Among 11 crystals that contain tantalum, which one has a formation energy close to −0.53 eV/atom? We accept anything within 0.03 eV/atom. Each run is a PBE+D3(BJ) calculation in VASP.

First, the known values. Earlier calculations give each candidate's volume per atom, as listed here.

```
candidate   structure  volume per atom (Å³)
TaMoS4             Pm                17.768
TaNbW2Se7S         Pm                20.235
TaPt3Se8         P2/m                21.087
TaNbMo2O11        R3m                15.645
TaWS4           P-6m2                18.089
TaPt2Se2S4      P-3m1                19.117
TaAsI            P3m1                23.256
TaWTe2S2           Pm                22.232
TaWMo2S8        P-6m2                17.664
TaBiSe4         P-6m2                24.158
TaInSe4          P2/m                24.098
```

We can lean on earlier results for crystals that contain tantalum. In those, the formation energy is mostly higher where the volume per atom is larger. So we pick candidates with that in mind.

Take TaNbMo2O11 first. It gives −2.35 eV/atom. Below target. We go to TaBiSe4, with its larger volume per atom of 24.158 Å³, and get −0.32 eV/atom. Fit a line through the two latest results. It suggests a volume per atom of roughly 23.277 Å³. Among the rest, TaAsI is closest with 23.256 Å³. That gives −0.21 eV/atom. The result for TaAsI moved away from the target. That goes against the rule of thumb. So the volume per atom is not all that matters. With the value too high, the next choice is TaWTe2S2, which has a smaller volume per atom of 22.232 Å³ and gives −0.56 eV/atom. This meets −0.53 eV/atom within the tolerance. So the search has found its crystal.